At which biaxial strain in the (11-20) plane does Sc2TaNbN4 (P3m1) attain a density of 7.907 g/cm³, within 0.020 g/cm³? The question was addressed by a series of PET-OMat-S calculations in UPET. The runs are restricted to the settings -1.2, 0, +1.2 and +2.4 %.

At +1.2 %, the first calculation yielded 7.783 g/cm³.

Because stretching a crystal usually lowers its density, a result that is too low indicates on which side the next setting lies. -1.2 % was therefore run, giving 8.057 g/cm³.

Joining the last two results by a straight line puts the target at roughly +0.1 %. At 0 %, the nearest available setting, the result was 7.917 g/cm³.

With this result inside the tolerance, the search was concluded after three runs.